Which of 12 films that contain calcium has an ionisation energy of 2.3 eV, within 0.2 eV? We calculate the ionisation energy for one candidate at a time, with PBE in SIESTA. We did not relax the structures again. They had been relaxed with PBEsol before.

For each candidate, earlier calculations provide the band gap. The following table collects them.

| candidate | crystal structure | film | band gap (eV) |
|---|---|---|---|
| Ca3CdO4(110) | P4/mmm | 9.5 Å | 2.056 |
| Ca3BN3(110) | P4/mmm | 10.0 Å | 0.938 |
| Ca3AsN(001) | Pnma | 6.7 Å | 0.963 |
| SrCaSi(001) | Pnma | 18.0 Å | 0.557 |
| SrCaTi2O6(100) | I-42m | 10.8 Å | 2.624 |
| CaAl2Si2(11-20) | P-3m1 | 8.3 Å | 0.386 |
| Ca2NCl(11-20) | R-3m | 9.0 Å | 1.290 |
| Sr2Ca2SiGe(100) | Pmn2_1 | 9.8 Å | 0.488 |
| Ca4Sb2Se(11-20) | P-6m2 | 5.0 Å | 1.058 |
| CaMoO4(001) | I4_1/a | 5.7 Å | 3.548 |
| CaMgO2(10-10) | R-3m | 5.5 Å | 2.397 |
| Ca2Sb(100) | I4/mmm | 4.7 Å | 0.434 |

Earlier results hold a useful hint for films that contain calcium. Those with a larger band gap tend to have a higher ionisation energy. So the band gap guides the search.

1. We begin with SrCaSi(001) and obtain 1.6 eV.
2. The result is too low. A crystal with a larger band gap should help. We choose Ca3AsN(001), at 0.963 eV, and get 1.4 eV.
3. Against the rule of thumb, Ca3AsN(001) takes us away from the target. The band gap is not the only factor. The search continues. As the value falls short of the target, the next candidate should have a larger band gap. This is Ca2NCl(11-20), at 1.290 eV, which gives 2.2 eV.

So this is the crystal we were looking for.